Selecting among crystals that contain cadmium by transverse speed of sound

Which of 13 crystals that contain cadmium reaches a transverse speed of sound of 1.46 km/s, within 0.04 km/s? Candidates are calculated one after another with PBE+D3 in SIESTA 5.4.2.

For each candidate, the volume per atom is available from earlier calculations. The values are as follows.

```
candidate,volume per atom (Å³)
Na6CdBr8 (Fm-3m),27.76
CdS (wurtzite),25.33
Cd2SeS (R3m),27.01
Zn3CdO4 (P3m1),13.24
ZnCdSeS (P3m1),23.59
Cd2HgTe3 (P3m1),35.60
CdSnO3 (R32),13.48
Zn3CdSe4 (P3m1),24.61
CdHgS2 (P-4m2),25.06
Cd4TeSe3 (P-43m),29.73
Mg2CdHg2S5 (I-4m2),24.57
Ga2CdSe4 (I-4),26.12
Ga2CdTe4 (I-4),32.52
```

In earlier results for crystals that contain cadmium, the volume per atom and the transverse speed of sound mostly move in opposite directions. A candidate with a larger volume per atom is therefore expected to have a lower transverse speed of sound.

1. First run: Ga2CdSe4, giving 1.91 km/s.
2. The value is too high. Cd2HgTe3, whose volume per atom is larger at 35.60 Å³, gives 1.30 km/s.
3. Estimating linearly, the target corresponds to a volume per atom of about 33.11 Å³. Ga2CdTe4, at 32.52 Å³, is run next and gives 1.68 km/s.

Search closed without a match after three runs. The results so far and the search rule indicate that the wanted crystal should have a volume per atom between 32.52 Å³ and 35.60 Å³. None of the untried candidates falls in that interval. Closest result: Cd2HgTe3, at 1.30 km/s.